Sought here is the pressure that gives Sc2SiGeO7 (Cm) a minimum direct gap of 4.92 eV within 0.02 eV. The values come from PBE in VASP 6.6.1. At settings other than 0, 4, 8 and 12 GPa, no runs can be done.

A first calculation at 0 GPa returns 4.48 eV. Too low: that was the outcome of the first run, made at the end of the available range. With the search now confined to one side, 4 GPa is tried next and gives 4.65 eV. By a linear estimate, the target lies at about 10.4 GPa. Running at the nearest setting, 12 GPa, yields 4.93 eV. This falls within the tolerance, so the search for 4.92 eV ends with three runs.